The question here is at which share of Cd replaced by Zn the mean nearest-neighbour distance of CdSe2 (Pa-3) reaches 2.4606 Å, within 0.0030 Å. We answer it with LDA calculations in CP2K. The calculations are restricted to the following settings: 0, 25, 50, 75 and 100 %.

Starting at 100 %, we obtain 2.4522 Å. With the first run at the extreme setting and its value too low, there is no room to move outward. The search proceeds with 75 % and obtains 2.4622 Å. The search is therefore complete after two runs. For reference, interpolation between the runs gives about 79.0 % as the setting for exactly 2.4606 Å.